### A target minimum optical phonon frequency among crystals of space group Pmm2

Using r2SCAN in VASP, we work through 14 crystals of space group Pmm2, one at a time, in search of a minimum optical phonon frequency of 55.4 cm⁻¹ within 5.0 cm⁻¹.

Previous calculations already determine the bulk modulus for every candidate, which the table summarises.

```
candidate  bulk modulus (GPa)
TiMoN2                    334
Ga4SbAs3                   67
AlGaPN                    128
Mg3AsP                     54
Hg4Te3S                    43
Ag3Sb                      81
AlInBiP                    56
Al4SbAs2P                  73
AlInAsP                    73
GaInAsP                    71
LuZrHf2                    89
YZrHf2                     83
Al4As3P                    80
Cd4Te3S                    44
```

Among crystals of space group Pmm2, a higher bulk modulus mostly goes with a higher minimum optical phonon frequency, according to earlier results. The search uses this to pick the next candidate.

We begin with LuZrHf2, which gives 75.2 cm⁻¹. The value exceeds the target, so we move to Ga4SbAs3, whose bulk modulus of 67 GPa is lower. It gives 58.5 cm⁻¹. With this value within the tolerance, the search has found its crystal after two runs.